Out of 11 crystals that contain palladium, one with a maximum zone-centre phonon frequency without LO shift of 275.12 cm⁻¹ is sought, within 9.00 cm⁻¹. Each candidate is calculated in turn with rev-vdW-DF2 in VASP 6.6.1. The known mean atomic masses of the candidates are listed below.

| candidate | structure | mean atomic mass (u) |
|---|---|---|
| InAuPd2 | P4/mmm | 131.2 |
| PdO2 | CdI2 type | 46.1 |
| PdTe2 | CdI2 type | 120.5 |
| PdPtSe2S2 | Pc | 87.3 |
| FePd | CsCl type | 81.1 |
| Cd2Pd | I4/mmm | 110.4 |
| PdPtSe2S2 | P2_1 | 87.3 |
| PdPtS2 | R3m | 91.4 |
| CuPd2Sn | P4/mmm | 98.8 |
| PdSn2 | I4/mmm | 114.6 |
| Mg2Pd | antifluorite | 51.7 |

The search relies on a trend seen in earlier results for crystals that contain palladium. Those with a higher mean atomic mass mostly have a lower maximum zone-centre phonon frequency without LO shift.

1. First comes FePd, with a maximum zone-centre phonon frequency without LO shift of 172.98 cm⁻¹.
2. That is too low, so the next candidate has a lower mean atomic mass: Mg2Pd, with 51.7 u. It gives 256.74 cm⁻¹.
3. The result is below the target. A crystal with a lower mean atomic mass is next, PdO2 at 46.1 u, and it gives 567.25 cm⁻¹.

No match was found. Judging by the results so far and the rule behind the search, the mean atomic mass of the wanted crystal should lie between 46.1 u and 51.7 u. No candidate left to try has a mean atomic mass in that interval. The closest was Mg2Pd, at 256.74 cm⁻¹.